**Selecting from crystals that contain sodium by refractive index**

Runs with PBE+D3(BJ) in VASP are used to find a crystal with a refractive index of 1.51, within 0.02. There are 10 crystals that contain sodium to choose from, and they are calculated one at a time. The following table gives the band gap of each candidate. The values come from earlier calculations.

| candidate | structure | band gap (eV) |
|---|---|---|
| NaI | Cmmm | 2.5 |
| CsNaS | P4/nmm | 2.7 |
| NaH2N | P4_2/ncm | 2.6 |
| Na2SO4 | Fddd | 5.2 |
| NaHO | P2_1/m | 3.4 |
| NaI | rock salt | 3.8 |
| NaI | P6_3/mmc | 3.6 |
| NaAsNF | R3m | 1.5 |
| Na2CaH2Cl2 | P4/mmm | 2.6 |
| NaI | I4_1/amd | 2.6 |

The choice of candidates is guided by earlier results. For crystals that contain sodium, those with a larger band gap mostly have a lower refractive index. A first calculation for NaI (Cmmm) yields a refractive index of 1.89. This result is too high. A crystal with a larger band gap is therefore next. This is NaI (rock salt), with a band gap of 3.8 eV. It gives 1.86. The result is too high. So the search turns to a larger band gap. The choice is Na2SO4, at 5.2 eV. Its result is 1.50. This value is close enough to the target. No further crystal is checked.